Selecting from films that contain niobium by electron affinity

This search asks which of 15 films that contain niobium has an electron affinity of 5.013 eV, within 0.100 eV. We calculate the electron affinity with PBEsol in the unnamed plane-wave code, one candidate at a time.

Earlier calculations give the mean nearest-neighbour distance of each candidate, listed below.

| candidate | crystal structure | film | mean nearest-neighbour distance (Å) |
|---|---|---|---|
| MgNb2S4(100) | Pnnm | 5.7 Å | 2.43 |
| GdNbO4(001) | I4_1/a | 8.3 Å | 1.93 |
| TaNbO5(010) | P2_1/m | 5.7 Å | 1.86 |
| NbBiO4(110) | Cmc2_1 | 3.8 Å | 1.95 |
| NbVO4(110) | I4_1md | 4.7 Å | 1.85 |
| Nb2Cu3O8(010) | P-1 | 4.8 Å | 1.85 |
| NbGaO4(010) | P2/c | 11.1 Å | 1.89 |
| NbVO5(010) | Cm | 9.2 Å | 1.74 |
| Li2NbBiO6(11-20) | R-3 | 7.8 Å | 1.93 |
| LaNbO4(110) | C2/c | 14.6 Å | 1.96 |
| Nb2O5(010) | Pmmn | 19.3 Å | 1.86 |
| MgTaNbO6(100) | P-42_1m | 9.5 Å | 1.91 |
| NbNiO4(001) | P2/c | 5.0 Å | 1.85 |
| Nb2Te3(010) | C2/m | 3.6 Å | 2.66 |
| Cs2NbCuSe4(100) | Fddd | 5.7 Å | 2.66 |

Earlier results for films that contain niobium show that those with a larger mean nearest-neighbour distance mostly have a smaller electron affinity. This guides the choice among the candidates.

First, we calculate NbGaO4(010) and obtain 4.708 eV. That is too low, so the next candidate has a smaller mean nearest-neighbour distance: NbVO4(110), at 1.85 Å. It gives 5.009 eV. With this result inside the tolerance, the search is complete.